## Finding the right change in volume per atom among point defects in crystals that contain sulfur

Which of 14 point defects in crystals that contain sulfur has a change in volume per atom of -1.981 %, within 0.100 %? We calculate the change in volume per atom with PBE+D3(BJ) in VASP, one candidate at a time.

First, the distance to the site's neighbours of every candidate. Earlier calculations give these values:

```
candidate   crystal structure                                                                 defect  mean distance to neighbours (Å)
Ga2In2Se3S               P3m1                                                                 25% Pb                           2.9438
Mo4Se3S5                   Pm                                                                 10% Cl                           2.4971
TiWTe2S2                P-6m2                                             Sb-doped, cell of 24 atoms                           2.8683
W4Se5S3                  P3m1                                             Ta-doped, cell of 36 atoms                           2.5569
ZrWSe2S2                 P3m1                                                               12.5% Cl                           2.6170
MoS2                 P6_3/mmc                                                                 25% As                           2.6707
HfSeS                    P3m1                                             Sb-doped, cell of 27 atoms                           2.6827
Pt5Se8S2                P-3m1                                                               12.5% Sb                           2.6309
WMo3SeS7                 P3m1                                              I-doped, cell of 48 atoms                           2.7723
NbWS4                   P-6m2                                             Cr-doped, cell of 24 atoms                           2.3421
TaWSe2S2                 P3m1                     12.5% As, −2.4% biaxial strain in the (0001) plane                           2.5389
Al4TeSe2S                P3m1  Ge-doped, +0.75% biaxial strain in the (0001) plane, cell of 32 atoms                           2.5478
TaWS4                   P-6m2                                              V-doped, cell of 24 atoms                           2.3821
NbMo3S8                  Pmm2                                             In-doped, cell of 24 atoms                           2.5636
```

To choose, we use what earlier results show for point defects in crystals that contain sulfur. Those with a larger distance to the site's neighbours mostly have a larger change in volume per atom as well.

First candidate: Ga2In2Se3S with 25% Pb. Its change in volume per atom is -0.613 %. Too high. The next candidate should have a smaller distance to the site's neighbours. We choose Sb-doped TiWTe2S2, whose distance to the site's neighbours is 2.8683 Å, and get -0.160 %. The rule of thumb fails for Sb-doped TiWTe2S2. Its result is further from the target. Other things matter besides the distance to the site's neighbours. We go on. We are above the target. So we look for a smaller distance to the site's neighbours. MoS2 with 25% As, at 2.6707 Å, gives 1.199 %. MoS2 with 25% As moved us away from the target. The distance to the site's neighbours alone does not decide the result. The search continues. We are above the target. So we look for a smaller distance to the site's neighbours. Cr-doped NbWS4, at 2.3421 Å, gives -1.971 %. This is the crystal we were looking for.